At which biaxial strain in the (001) plane does the strain normal to the plane of SnSiO4 (C222_1) equal 0.365 %, within 0.060 %? Calculations with PBEsol in GPAW 26.7.0 settle it. Settings are fixed in advance. They are -2, -1, +1 and +2 %, and runs are possible at these only.

First run: at +1 %, the value is -0.308 %. The value so far is too low. It is known that a crystal that is stretched in a plane usually gets thinner across it. The next setting is therefore -2 %. It gives 0.671 %. The last two runs suggest, on a straight line, a setting of about -1.1 %. The nearest available one is -1 %. At -1 %, the value is 0.350 %. The target is met. The search ends here, after three runs.